### Worked example: tuning the mean nearest-neighbour distance of ZrTi3O8 (Cm) through the biaxial strain in the (100) plane

The task in this exercise is to find the biaxial strain in the (100) plane that brings the mean nearest-neighbour distance of ZrTi3O8 (Cm) to 1.872 Å, to within 0.001 Å, using MACE-MPA-0+D3(BJ) as implemented in MACE. Calculations are available only at the following settings: -3, -2, -1 and 0 %.

Starting at 0 %, the calculation yields 1.891 Å.
Physics tells us that stretching a crystal usually moves its atoms apart. With the current value too high, the search moves to -1 %, which gives 1.884 Å.
A straight line through the last two runs reaches the target at about -2.7 %. The nearest available setting is -3 %, which gives 1.872 Å.
Here the result meets the target within the tolerance, and the search is complete after three runs.